Choosing the biaxial strain in the (010) plane for a target density in PdPtSi2 (P2_1/m)

This section looks for the biaxial strain in the (010) plane that brings the density of PdPtSi2 (P2_1/m) to 9.47 g/cm³ within 0.01 g/cm³. Each run is an optB88-vdW calculation in CP2K. Calculations are limited to this set: 0, +1.2, +2.4 and +3.6 %.

The first run, at 0 %, gives 9.57 g/cm³.

We know that stretching a crystal usually lowers its density. With the current value too high, that points towards +2.4 %, and the run there gives 9.39 g/cm³.

Fitting a straight line to the last two points gives about +1.3 %. The closest setting we can use is +1.2 %, with a result of 9.47 g/cm³.

This value is close enough to the target, and we stop after three runs.